TaVN2 (P-6m2): adjusting biaxial strain in the (0001) plane to reach a wanted in-plane stress

The question is at which biaxial strain in the (0001) plane the in-plane stress of TaVN2 (P-6m2) reaches 7.9 GPa, to within 2.0 GPa. We answer it by calculation with PBEsol in Quantum ESPRESSO 7.5. The calculations are limited to a fixed set of settings, namely -2, -1, +1 and +2 %, and no values in between are available.

We begin at +2 % and obtain 14.7 GPa. The value so far is too high. Since more stretching needs more tensile stress, the next setting should lie on the side this indicates, and so we take +1 %, which gives 7.7 GPa. The run at +1 % gives 7.7 GPa, close enough to 7.9 GPa, and the search ends after two runs. If we interpolate between the runs, the value of exactly 7.9 GPa falls near +1.03 %.